Among 11 crystals that contain lutetium, the crystal with a band gap of 1.502 eV, within 0.200 eV, was searched for by calculating candidates individually with r2SCAN in VASP 6.6.1.

Earlier calculations provide the mean nearest-neighbour distance of each candidate. These are collected in the following table.

```
candidate            mean nearest-neighbour distance (Å)
Lu2Zn17 (R-3m)                                     2.582
LaLuSc2O6 (Pm)                                     2.128
LuYS3 (R32)                                        2.680
LuAl2 (cubic Laves)                                2.881
LuAlO3 (R3c)                                       1.938
Lu3AlC (Pm-3m)                                     2.560
Lu2Pd2Si (P4/mbm)                                  2.733
LaLuScAlO6 (R3)                                    2.030
CsLuTi2O6 (Amm2)                                   2.003
SrLuCuS3 (Cmcm)                                    2.493
LuF3 (ReO3 type)                                   2.102
```

For crystals that contain lutetium, previous calculations indicate that those with a larger mean nearest-neighbour distance mostly have a smaller band gap, and the next candidate was chosen on this basis. The search started with Lu2Pd2Si, yielding 0.000 eV. With the result below the target, the search moved to Lu3AlC, whose mean nearest-neighbour distance is smaller at 2.560 Å, and obtained 0.000 eV. Since the value was too low, SrLuCuS3 was calculated next, its mean nearest-neighbour distance of 2.493 Å being smaller. The result was 1.568 eV. The target is met by SrLuCuS3, with a value of 1.568 eV, after three runs.